### Which of the films that contain cadmium has the wanted work function

Aim: among 10 films that contain cadmium, find one with a work function of 3.77 eV, within 0.03 eV. Candidates are calculated one by one with PBEsol in VASP 6.6.1.

Each candidate has a known mean nearest-neighbour distance from earlier calculations. They are as follows.

```
candidate         crystal structure                     film  mean nearest-neighbour distance (Å)
CdAgSb(110)            half-Heusler                    9.3 Å                               2.8023
Mg2ZnCdO4(11-20)               R-3m                    4.6 Å                               2.0704
Li2Mg15Cd3(111)                   –  13 Å, Li at the surface                               3.1016
Y3Zn2CdPt3(110)                   –   8 Å, Zn at the surface                               2.8140
Li2InCd(111)                      –   8 Å, In at the surface                               2.8333
MgInCd(010)                       –   9 Å, Cd at the surface                               3.0968
Al4CdPt(11-20)                 R-3m                    4.3 Å                               2.5265
CaCd3(111)               Cu3Au type                    7.9 Å                               3.1058
CdS(110)                  rock salt                   13.3 Å                               2.6309
ZrCdAu(110)                       –  10 Å, Cd at the surface                               2.8193
```

Earlier results suggest a rule for films that contain cadmium. Those with a larger mean nearest-neighbour distance mostly show a smaller work function, and the next candidate is picked accordingly.

1. Al4CdPt(11-20) is calculated first and gives 4.24 eV.
2. Since the value is too high, Li2InCd(111) is chosen for its larger mean nearest-neighbour distance of 2.8333 Å. Its result is 4.26 eV.
3. Li2InCd(111) does not follow the guide: its result is further off. Mean nearest-neighbour distance alone does not decide the matter, and the search continues. Since the value is too high, CaCd3(111) is chosen for its larger mean nearest-neighbour distance of 3.1058 Å. Its result is 3.40 eV.
4. Linear estimate from the last two results: a mean nearest-neighbour distance of about 2.9886 Å. The closest remaining candidate is MgInCd(010), at 3.0968 Å. It gives 3.79 eV.

This is the crystal in question, and the search ends.